Which of 12 films that contain sulfur has an ionisation energy of 5.665 eV, within 0.060 eV? The ionisation energy is determined for one candidate at a time with VASP 6.6.1 using PBEsol.

The table below lists the mean nearest-neighbour distance of each candidate, taken from earlier calculations.

```
candidate         crystal structure                     film  mean nearest-neighbour distance (Å)
Cd5TeSe2S2(100)                Imm2                    6.4 Å                                2.546
In2TeS(100)                  Pmn2_1                    8.4 Å                                2.641
SnPbTeS(11-20)                  R3m                    8.6 Å                                2.748
Na3PSeS3(001)                     –  14 Å, Se at the surface                                2.366
GaBSO2(010)                    Ima2                   13.5 Å                                1.656
RbAuS(100)                     Cmcm                   16.5 Å                                2.637
CdPbTeS(11-20)                  R3m                    4.2 Å                                2.613
Ga4CdAs4S(11-20)                R3m                    8.0 Å                                2.408
Mg5SeS4(11-20)                  R3m                    6.0 Å                                2.400
Mg3ZnS4(11-20)                P-6m2                   10.6 Å                                2.391
Pb2TeS(11-20)                  R-3m                    4.4 Å                                2.778
Cd5SeS4(11-20)                  R3m                    8.3 Å                                2.486
```

Among films that contain sulfur, earlier results indicate that a larger mean nearest-neighbour distance mostly goes together with a lower ionisation energy, which served as a guide in selecting the next candidate.

The first candidate is GaBSO2(010), whose ionisation energy comes out as 6.274 eV. Because the last value is too high, Na3PSeS3(001) is chosen next for its larger mean nearest-neighbour distance of 2.366 Å, yielding 5.780 eV. Drawing a straight line through the two most recent results places the target at a mean nearest-neighbour distance of roughly 2.531 Å, which leads to Cd5TeSe2S2(100) (2.546 Å) and a result of 5.654 eV. This value matches the target of 5.665 eV within the tolerance, so this crystal is the one sought.